A search among crystals of space group R3m that contain chlorine for a prescribed elastic constant C44

The question addressed here is which of 9 crystals of space group R3m that contain chlorine has an elastic constant C44 of 4.70 GPa, within 0.30 GPa. The elastic constant C44 is calculated with PBEsol in VASP 6.6.1, one candidate at a time.

The table below gives, for each candidate, the formation energy from earlier calculations.

| candidate | formation energy (eV/atom) |
|---|---|
| K2BrClO6 | -0.7968 |
| MnInCl3 | -0.9256 |
| Mg2PCl | -0.8278 |
| LiAgCl2 | -1.1253 |
| KClO3 | -0.8466 |
| NaAgBrCl | -1.0650 |
| RbClO3 | -0.8542 |
| NaAgCl2 | -1.0700 |
| Li2Ag2BrCl3 | -1.0927 |

In earlier results for crystals of space group R3m that contain chlorine, the formation energy and the elastic constant C44 mostly rise together: a higher formation energy goes with a higher elastic constant C44. This is used to select candidates.

The first candidate is K2BrClO6, whose elastic constant C44 comes out as 13.35 GPa.

As the value exceeds the target, the next candidate is chosen with a lower formation energy. This is NaAgBrCl (-1.0650 eV/atom), which yields 10.94 GPa.

The result lies above the target. Moving to a lower formation energy, the next candidate is LiAgCl2, at -1.1253 eV/atom, and it gives 4.65 GPa.

The search is complete, since this crystal meets the target, 4.70 GPa.